This search asks which of 11 crystals that contain vanadium reaches a maximum atomic spin moment of 1.30 μB, within 0.03 μB. We use PBE+D3(BJ) in GPAW 26.7.0 and calculate one candidate at a time. The following table gives, for each candidate, the mean nearest-neighbour distance found in earlier calculations.

```
candidate,mean nearest-neighbour distance (Å)
VPtSe4 (P2/m),2.5068
ZrVTe2Se2 (Pm),2.6178
Hf3VSe4S4 (P-3m1),2.5526
VW3Se6S2 (P3m1),2.4785
VPt3Se8 (P2/m),2.5175
VSn2Se3S3 (P3m1),2.5708
VSe2 (P6_3/mmc),2.4809
Nb2VWS8 (P3m1),2.4226
VPtS4 (C2/m),2.3796
VPtTe2Se2 (Cm),2.5159
VInTe3 (P3m1),2.7683
```

For crystals that contain vanadium, earlier results show that the mean nearest-neighbour distance and the maximum atomic spin moment mostly rise together, so that a larger mean nearest-neighbour distance goes with a larger maximum atomic spin moment. We used this trend to pick the next candidate. We start with VSn2Se3S3. Its maximum atomic spin moment is 1.21 μB. This is too low, so we next take a crystal with a larger mean nearest-neighbour distance: ZrVTe2Se2, whose mean nearest-neighbour distance is 2.6178 Å. It gives 1.29 μB. So this is the crystal that was sought, and the search ends at this point.